Goal: find the strain along [100] under uniaxial stress at which Cu2SiS3 (Cmc2_1) has a band gap of 2.43 eV, give or take 0.01 eV. Method: HSE06 in the unnamed plane-wave code. Calculations were possible at -2, -1, 0, +1 and +2 %, and at no other settings.

Starting at 0 % gives 2.49 eV. Above target. To see which way to go, the next run is at +2 %, with 2.54 eV. Drawing a straight line through the last two results puts the target near -2.4 %. I ran the nearest setting, -2 %, and got 2.43 eV. Good enough. The search ends here, after three runs in total.